**Which of the crystals that contain indium has the wanted band gap**

The question is which of 14 crystals that contain indium has a band gap of 1.93 eV to within 0.10 eV. The band gap is obtained candidate by candidate from r2SCAN0 calculations in VASP. All structures had been relaxed with PBEsol before the properties were calculated with a different method.

Each candidate's mean atomic mass is known already. These values are listed below.

```
candidate,structure,mean atomic mass (u)
Sc6Al4GaInN12,P-1,30.43
Y2Sc2AlInN6,P2/m,41.13
ScGa2InO6,P3m1,39.52
AlIn2As3,P3m1,80.23
Ga3In3AsP5,Cm,65.29
In3AsP2,P3m1,80.22
In2AsP,Pm,83.88
YScInN3,P2/m,48.45
Al2InN3,P-3m1,35.13
ScInO3,P6_3/mmc,41.55
Sc2InN3,P-3m1,41.13
GaIn3O6,R3,51.02
InAlSb2,P3m1,96.33
AlInAsP,Pmm2,61.92
```

To decide which candidate to try, we rely on earlier results for crystals that contain indium, in which those with a higher mean atomic mass mostly have a smaller band gap.

We start with In2AsP and obtain a band gap of 1.76 eV. That is too low, so the next candidate should have a lower mean atomic mass: AlIn2As3, with 80.23 u, which gives 1.87 eV. This is the crystal we were looking for, so the search ends here after two runs.